# How we picked a crystal by its formation energy from crystals that contain tantalum

Here the task was to find, among 10 crystals that contain tantalum, a crystal with a formation energy of -0.4885 eV/atom (tolerance 0.1000 eV/atom). We worked through them one by one with MACE-MPA-0 calculations in MACE. What we knew going in was the mean atomic mass of each candidate, shown below.

| candidate | mean atomic mass (u) |
|---|---|
| TaGaN2 (P3m1) | 69.7 |
| TaVB2 (P-6m2) | 63.4 |
| TaNb3N4 (R-3m) | 64.5 |
| Ta5NbSb2 (P-4m2) | 155.1 |
| Ta2AgAu (Pmmm) | 166.7 |
| Ta3GaRu2 (P4/mmm) | 135.8 |
| TaNbO5 (Immm) | 50.6 |
| Ca2TaRuO6 (P4/mmm) | 45.8 |
| TaMo (Cmmm) | 138.4 |
| TaNb2MoC3 (R3m) | 71.2 |

We relied on a trend from earlier results for crystals that contain tantalum: a higher mean atomic mass mostly came with a higher formation energy.

1. Our first calculation was for Ca2TaRuO6 and gave a formation energy of -2.5012 eV/atom.
2. With the result below the target, we chose TaMo, which had a higher mean atomic mass at 138.4 u, and got -0.0983 eV/atom.
3. We drew a straight line through the last two points, which hit the target at a mean atomic mass of about 123.4 u. The closest remaining candidate was Ta3GaRu2 (135.8 u), and it came out at -0.2531 eV/atom.
4. It was too high, so we went for a crystal with a lower mean atomic mass. That was TaNb2MoC3, at 71.2 u, and it came out at -0.4807 eV/atom.

So TaNb2MoC3 met the target, at -0.4807 eV/atom.